Hf3Mo3C2N4 (P3m1): finding the biaxial strain in the (11-20) plane that gives the wanted density

To find the biaxial strain in the (11-20) plane at which the density of Hf3Mo3C2N4 (P3m1) comes to 11.468 g/cm³, give or take 0.020 g/cm³, I did a series of LDA runs in VASP. I have -0.75, 0, +0.75 and +1.5 % to choose from when setting up runs, and nothing in between.

I began with 0 % and got 11.591 g/cm³. The result so far is too high. Since stretching a crystal usually lowers its density, I moved to +0.75 %, which gives 11.480 g/cm³. This meets the target of 11.468 g/cm³ within the tolerance, and I stopped after two runs.